Calculations with PBE in GPAW serve to find the thickness of a film with (11-20) faces at which the mean nearest-neighbour distance of NbSiC2 (R3m) equals 1.913 Å within 0.001 Å. Runs could be performed at 4.8, 6.4, 8 and 9.6 Å and at no other settings.

A first calculation at 4.8 Å gives 1.897 Å. The value from the first run, made at an extreme setting, lies below the target. With the search thus confined to one side, 8 Å follows and gives 1.913 Å. The search thus ends after two runs, the target of 1.913 Å being met within the tolerance.